The ionisation energy across films that contain oxygen: finding a match to a target

We have 8 films that contain oxygen and want one with an ionisation energy of 7.50 eV, give or take 0.10 eV. The ionisation energy is obtained from HSE06@PBE calculations in GPAW, for one candidate after another. The geometries used here come from an earlier relaxation with r2SCAN.

Earlier calculations give the following values of band gap for the candidates.

\begin{tabular}{lrrr}
\hline
candidate & crystal structure & film & band gap (eV) \\
\hline
BSbO4(100) & I-4 & 7.2 Å & 4.7 \\
SrWO4(001) & I4\_1/a & 8.9 Å & 6.2 \\
BaO2(001) & I4/mmm & 6.8 Å & 4.2 \\
MgHfIn2O6(11-20) & P-3m1 & 7.0 Å & 3.4 \\
CaSO4(100) & Cmcm & 3.5 Å & 6.8 \\
NaSbO2(001) & C2/c & 8.7 Å & 2.9 \\
ZrSeO(100) & P4/nmm & 5.5 Å & 1.8 \\
ZnO(10-10) & wurtzite & 11.2 Å & 2.6 \\
\hline
\end{tabular}

Among films that contain oxygen, a larger band gap has mostly gone together with a higher ionisation energy in earlier results, and we use this to choose.

Our first choice is BaO2(001). Its ionisation energy is 5.71 eV. The result lies below the target. We therefore move to CaSO4(100), with a larger band gap of 6.8 eV, and obtain 8.43 eV. Fitting a straight line to the last two results gives a band gap of about 5.9 eV for the target. The best match left is SrWO4(001), with 6.2 eV, and it gives 8.43 eV. To bring the value down, we pick BSbO4(100), whose band gap of 4.7 eV is smaller. This yields 7.86 eV. There is no match, then. According to both the search rule and the results in hand, the crystal we want ought to have a band gap somewhere between 4.2 eV and 4.7 eV. None of the untried candidates lies between those values. Of everything computed, BSbO4(100) came closest, at 7.86 eV.